This section searches 11 crystals that contain hafnium for one with a volume per atom of 21.06 Å³, to within 0.40 Å³. Candidates are calculated one at a time with PBE in VASP 6.6.1. The known values of the mean atomic mass for the candidates are collected in the following table.

```
candidate   structure  mean atomic mass (u)
HfH            P6/mmm                 89.75
Hf3Ge        P6_3/mmc                152.03
Zr4HfGe3       P6_322                 95.16
Hf3F       Cu3Au type                138.62
HfO3       Cu3Au type                 56.62
La2Hf3O3       I4/mmm                107.66
LiHf3Si         Pm-3m                114.10
ZrHfP4          F-43m                 65.60
HfSi3           Fm-3m                 65.69
HfTeSe5         P-6m2                100.14
Hf2SnTe2       P4/mbm                146.18
```

Among crystals that contain hafnium, earlier results show that those with a higher mean atomic mass mostly also have a larger volume per atom. This trend guided the choice of candidates. Starting with HfTeSe5, the calculated volume per atom is 25.77 Å³. This is too high, so a crystal with a lower mean atomic mass is tried next: HfSi3, whose mean atomic mass is 65.69 u. It gives 16.79 Å³. A straight line through the last two results puts the target at a mean atomic mass of about 82.07 u. Of the remaining candidates, HfH comes nearest, with 89.75 u, and it gives 21.10 Å³. Since this lies within the tolerance, the crystal in question is the one sought, and the search stops after three runs.